### Pressure and the lattice parameter c of B3AsPN (Cm)

The goal is the pressure at which B3AsPN (Cm) has a lattice parameter c of 5.2887 Å, to within 0.0040 Å. Runs use GFN1-xTB in tblite. Runs are restricted to 0, 2.5, 5 and 10 GPa, and no other settings can be requested.

Starting at 0 GPa, the result is 5.3280 Å. So far the result is too high. It is known that pressure usually shortens the lattice parameters, so 2.5 GPa is the next setting to try. It gives 5.3087 Å. The last two runs, joined by a straight line, point to about 5.1 GPa. The closest setting we can use is 5 GPa, giving 5.2902 Å. This meets the target of 5.2887 Å within tolerance, and the search ends after three runs in total.